### Which share of Mo replaced by W gives ZrMo2N3 (Cmc2_1) the Debye temperature I wanted

The question is at which share of Mo replaced by W the Debye temperature of ZrMo2N3 (Cmc2_1) reaches 563 K, within 2 K. I answered it with PET-MAD-S 1.6 calculations in UPET 0.3.1. I can only run the calculations at 25, 50, 75 and 100 %, so the answer has to come from one of those settings.

First I tried 100 %. That gives 542 K. A run at one limit of the range gave a value that is too low. The search can only move inward from there. Next comes 75 %, with a result of 549 K. Fitting a straight line to the last two points puts the target near 25 %, so I ran the closest available setting, 25 %, and got 581 K. Linearly, the last two runs point to about 53 %. I used 50 %, the nearest available setting, which comes out at 563 K. This is close enough to 563 K, so no further runs were needed.